Calculations with MACE-MPA-0 in MACE 0.3.16 are used to identify which of 13 crystals of space group P-6 has an elastic constant C13 of 140.8 GPa, to within 3.0 GPa. They are done one candidate at a time. The following table gives the volume per atom of the candidates, as obtained in earlier calculations.

```
candidate    volume per atom (Å³)
ScRh6AsP3                  14.552
HfWN2                      11.499
Ta2MoN3                    10.955
TaCrN2                      9.951
Hf3Co3SiGe2                15.028
TaMoN2                     10.935
Ta3Ni3SiGe2                14.029
Ti2Ru2AsP                  14.471
TaCrWN3                    10.190
Pd6SiGeSn                  15.886
TaNi6SiGe                  11.994
TaIr6SiGe                  14.480
TiTaWN3                    10.655
```

Since earlier results for crystals of space group P-6 show that a larger volume per atom mostly comes with a lower elastic constant C13, the candidates are chosen with this in mind. We begin with TiTaWN3, which gives 208.1 GPa. Since the value lies above the target, ScRh6AsP3 follows, with its larger volume per atom of 14.552 Å³. It yields 144.8 GPa. From the last two results, a linear estimate places the target near a volume per atom of 14.798 Å³. Hf3Co3SiGe2, with 15.028 Å³, is the nearest candidate left and gives 142.8 GPa. This crystal is therefore the one that was sought, and the search ends here.